### Looking through crystals that contain oxygen for a set minimum direct gap

Here are 12 crystals that contain oxygen. We want one whose minimum direct gap comes to 3.38 eV, within 0.20 eV. Candidates are calculated one after another with r2SCAN+D3(BJ) in GPAW 26.7.0. The crystal structures were relaxed beforehand with PBE.

Before any calculation, the mean atomic mass of every candidate is at hand:

```
candidate  structure  mean atomic mass (u)
LaCuO2          R-3m                  58.6
AgBiO2        Pmc2_1                  87.2
AlGaIn2O6      P-6m2                  42.2
ZnO         P4_2/mnm                  40.7
Si2GeO6           C2                  25.0
NaLi7O4        P-43m                  11.3
NaLaSn2O6      Fm-3m                  49.5
SnO2          P3_221                  50.2
RbTlBi2O4         C2                  96.5
CO2              R32                  14.7
SiO2          P3_121                  20.0
ZnSeO4          Cmcm                  34.7
```

Past calculations on crystals that contain oxygen point to a trend. A higher mean atomic mass mostly comes with a smaller minimum direct gap. This guides the choice of candidates. Starting with Si2GeO6, we get 5.48 eV. The result is too high. The next pick is SnO2, with a higher mean atomic mass of 50.2 u. It returns 2.41 eV. A straight line through the last two results puts the target at a mean atomic mass of about 42.2 u. Of the candidates left, AlGaIn2O6 comes nearest, at 42.2 u. It gives 2.48 eV. The result falls short. We turn to a crystal with a lower mean atomic mass: ZnSeO4, at 34.7 u. Its result is 2.83 eV. The search ends here without a match. Judging by the results so far and the rule that guided the search, the wanted crystal should have a mean atomic mass between 25.0 u and 34.7 u. None of the untried candidates falls in that range. The closest result came from ZnSeO4, with 2.83 eV.